**Screening crystals of space group P3m1 by elastic constant C11**

MACE-MPA-0 calculations in MACE, one candidate at a time, are used to find which of 12 crystals of space group P3m1 has an elastic constant C11 of 286.3 GPa to within 10.0 GPa. The table lists the mean nearest-neighbour distance of each candidate, taken from earlier calculations.

<table>
<tr><th>candidate</th><th>mean nearest-neighbour distance (Å)</th></tr>
<tr><td>FeNi2Ir3Si3</td><td>2.350</td></tr>
<tr><td>ZnSiN2</td><td>1.795</td></tr>
<tr><td>CoPtSi</td><td>2.337</td></tr>
<tr><td>Si4GeSn</td><td>2.426</td></tr>
<tr><td>CdPbSe2</td><td>2.768</td></tr>
<tr><td>NbVN</td><td>2.062</td></tr>
<tr><td>HfTa3C2O2</td><td>2.245</td></tr>
<tr><td>InNi3CuAg</td><td>2.563</td></tr>
<tr><td>TiAl2Mo3C2</td><td>2.269</td></tr>
<tr><td>ScCuTe2</td><td>2.666</td></tr>
<tr><td>CoCuAg</td><td>2.581</td></tr>
<tr><td>Co7Ag2Sn3</td><td>2.526</td></tr>
</table>

The choice of candidates follows a trend seen earlier for crystals of space group P3m1. Those with a larger mean nearest-neighbour distance mostly have a lower elastic constant C11.

1. ScCuTe2 is calculated first and gives 89.8 GPa.
2. Below target. Next is HfTa3C2O2, with a smaller mean nearest-neighbour distance of 2.245 Å: 370.0 GPa.
3. From the last two results on a straight line, the target lies at about 2.371 Å in mean nearest-neighbour distance. The run on FeNi2Ir3Si3 (2.350 Å) gives 281.3 GPa.

That is within the tolerance around the target of 286.3 GPa, so this crystal is the answer. The search took three runs.